Among 10 crystals of four elements, I looked for one with an effective electron mass of 0.681 mₑ within 0.060 mₑ, calculating the effective electron mass with PBEsol in SIESTA 5.4.2 for one candidate at a time. The structures used here had been relaxed with r2SCAN in advance. Table 1 lists the band gap of each candidate, taken from earlier calculations.

```
candidate     structure  band gap (eV)
Mg3Zn4Cd2Se9         Cm          1.401
LuScTa2O8            P2          4.019
ZrHf2TiO8          C222          2.932
LaScSi2O7            C2          4.522
HfSi3Ge2N8           Pm          2.591
Ba2YScSe5        Cmc2_1          1.515
Sr2CaHf3O9       P4/mmm          3.595
Al2GaIn3N6           Cm          0.979
Si3Ge2SnN8           Pm          2.567
ScAlGa2O6         P-6m2          2.571
```

Earlier results for crystals of four elements show that those with a larger band gap mostly have a larger effective electron mass. I used this trend to guide the choice of candidates. I began with Mg3Zn4Cd2Se9 and found an effective electron mass of 0.113 mₑ. This is too low, so I turned to a crystal with a larger band gap: Si3Ge2SnN8, whose band gap is 2.567 eV. It gave 0.392 mₑ. Drawing a straight line through the two most recent points, I expect the target at a band gap of roughly 3.775 eV. I therefore calculated Sr2CaHf3O9, whose band gap of 3.595 eV is the closest left, and obtained 0.469 mₑ. The value falls short of the target. I therefore chose a candidate with a larger band gap, namely LuScTa2O8 (4.019 eV), and obtained 1.691 mₑ. After four runs, the search ends without a match. The results so far, together with the rule that guided the search, place the wanted crystal at a band gap between 3.595 eV and 4.019 eV, yet none of the untried candidates falls in that interval. The closest value I obtained was 0.469 mₑ, for Sr2CaHf3O9.